## Search over pressure for a target band gap in AlGaIn2S6 (P-6m2)

Our aim was to locate the pressure at which AlGaIn2S6 (P-6m2) has a band gap of 2.30 eV, allowing a deviation of 0.02 eV, and we did this through a series of PBE0@PBE calculations in GPAW. Before these calculations, the crystal structures had been relaxed with PBEsol. Our runs are restricted to 0, 1, 2 and 4 GPa, which means any answer must come from among these points.

We began at 1 GPa and obtained 2.09 eV. That was lower than wanted, but one run could not show which way to go, so we probed at 2 GPa as well and found 2.16 eV. A linear estimate from the latest two points places the target at roughly 4.0 GPa, and the run at the nearest setting, 4 GPa, returned 2.31 eV. This brought the search to an end after three runs: the setting 4 GPa gives 2.31 eV, as close to 2.30 eV as required.